# The biaxial strain in the (111) plane at which CaF2 (fluorite) reaches a target volume per atom

For CaF2 (fluorite), we search for the biaxial strain in the (111) plane at which the volume per atom equals 14.30 Å³ within 0.02 Å³. All runs use PET-OMat-S in UPET 0.3.1. Only -1, 0, +1 and +2 % are available as settings for the runs.

A first run at +1 % returns 14.14 Å³.

We know that stretching a crystal usually gives it more volume. With the current value too low, this points to +2 %, which yields 14.29 Å³.

That is close enough to the target 14.30 Å³, and the search ends. It takes two runs in total.